Tuning HgS (zinc blende) to a chosen volume per atom by varying the share of S replaced by Se

This search asks which share of S replaced by Se gives HgS (zinc blende) a volume per atom of 27.11 Å³, within 0.20 Å³. The calculations are done with PBEsol in Quantum ESPRESSO. Runs can be done at 0, 25, 50, 75 and 100 %, but not at any setting in between or beyond.

A first calculation at 75 % yields 28.01 Å³. Since the result is too high and the direction is not yet known, we make a second run at 25 %. The result is 26.29 Å³.

From a straight line through the two latest results, the target should be reached at about 49 %. Running at 50 %, the nearest option, gives 27.13 Å³. That is close enough to the target of 27.11 Å³, so the search ends after three runs.